We seek the share of F replaced by H at which HfTeF2 (P4/mmm) attains a mean nearest-neighbour distance of 2.195 Å, within 0.005 Å, using PBEsol calculations in VASP 6.6.1. Calculations are, however, available only at 0, 25, 50, 75 and 100 %, so the answer must be drawn from these settings alone.

We begin at 100 %, which gives 2.130 Å.

75 % is taken next, because the first run, made at the outermost setting, returned a value that was too low and so left only one direction open. The value at 75 % is 2.160 Å.

A straight line through the last two runs reaches the target at about 46 %. The nearest available setting is 50 %, which gives 2.169 Å.

Since the previous step fell short, the setting is advanced to 25 %, where the result is 2.193 Å.

As this is within the tolerance of the target, the search is complete, having required four runs in all.